The aim is to find, among 9 crystals of space group Pm-3m, a crystal whose density is 7.026 g/cm³, to within 0.300 g/cm³. Candidates are calculated one after the other using r2SCAN+rVV10 in the unnamed plane-wave code. The table below gives the known mean atomic mass for each candidate.

| candidate | mean atomic mass (u) |
|---|---|
| Sc3InO | 53.1 |
| Sc3CuO | 42.9 |
| Sc3GaO | 44.1 |
| Yb3SnO | 130.8 |
| SbO | 68.9 |
| Sc3AlO | 35.6 |
| VO | 33.5 |
| SnPb3O | 151.3 |
| MgSc3O | 35.0 |

For crystals of space group Pm-3m, earlier results point to a simple pattern: the mean atomic mass and the density tend to rise together. A higher mean atomic mass mostly means a higher density, and the choice follows from that. The first crystal calculated is Sc3CuO. Its density is 4.448 g/cm³. The value falls short, so the search turns to SbO, whose mean atomic mass is higher at 68.9 u. Its result is 6.967 g/cm³. This crystal is within the tolerance, and the search is complete.